At which pressure does the minimum direct gap of TaNbO5 (Pm) reach 3.135 eV, within 0.030 eV? I answer this question with calculations using r2SCAN in GPAW. Calculations are available only at the following settings: 0, 2.5, 5 and 10 GPa.

The run at 0 GPa, with which I began, gives 2.871 eV.
I began at one end of the range of settings, and the result there was too low. All remaining candidates lie on the opposite side, so the second run uses 2.5 GPa. It gives 2.966 eV.
A linear estimate from the last two results places the target near 6.9 GPa. I therefore ran at 5 GPa, the closest setting available, which gives 3.136 eV.
The result falls within the tolerance, and three runs were enough to reach it.